Search over the share of Al replaced by Co for a target lattice parameter a of Al (fcc)

For Al (fcc), the share of Al replaced by Co was varied to bring the lattice parameter a to 3.558 Å, within 0.020 Å. Each run was an optB88-vdW calculation in VASP. For this question, the available settings were 0, 25, 75 and 100 %, and each run used one of these values.

The search began at 0 %, with a result of 4.056 Å. With the first result too high at the outermost setting, only one direction was left to search. I then ran 25 %, and it gave 3.789 Å. The last step had gone in the right direction but not far enough, so the next run was at 75 %, further on. This gave 3.563 Å. The run at 75 % gave 3.563 Å, which met the target of 3.558 Å. In total, three runs were needed.